# Reaching a chosen band gap in AlAgO2 (P6_3/mmc) by adjusting the strain along [0001] under uniaxial stress

This work finds, by PBEsol+D3(BJ) calculations with the unnamed code, the strain along [0001] under uniaxial stress for which the band gap of AlAgO2 (P6_3/mmc) equals 1.61 eV to within 0.02 eV. Runs are available at 0, +1, +2 and +3 % and at no intermediate values.

We start at +1 % and obtain 1.51 eV. This is too low, and one run does not indicate the direction, so a second run at +2 % follows. It gives 1.41 eV. Next comes 0 %, the setting closest to the linear estimate of about 0.0 %. It gives 1.61 eV. Since this matches the target of 1.61 eV within the tolerance, no further runs are needed.